This section looks for an effective hole mass of 1.617 mₑ, within 0.080 mₑ, among 10 crystals that contain silicon. We compute the effective hole mass of each candidate separately, with PBEsol in Quantum ESPRESSO 7.5.

The table below gives the band gap of every candidate. These values come from earlier calculations.

| candidate | band gap (eV) |
|---|---|
| Si2C3 (I-4m2) | 1.004 |
| Li4Si2PN3 (Amm2) | 0.534 |
| HfSi5C6 (P3m1) | 1.086 |
| SiO2 (P4_32_12) | 5.585 |
| TiSi2GeO8 (Immm) | 1.619 |
| Zr2SiGeO8 (I-4m2) | 4.690 |
| ZrSiGeSnO8 (Imm2) | 1.991 |
| Li4SiGeO6 (Cm) | 4.190 |
| HfTiSiGeO8 (I-4m2) | 2.718 |
| TiSi2SnO8 (Pmmm) | 1.440 |

Earlier results for crystals that contain silicon show that those with a larger band gap mostly have a larger effective hole mass. This guides the choice of candidate. First comes TiSi2GeO8. Its result is 1.481 mₑ. This is too low. So a crystal with a larger band gap is next: ZrSiGeSnO8, with a band gap of 1.991 eV. It gives 1.559 mₑ. This crystal meets the target of 1.617 mₑ. No more candidates need testing.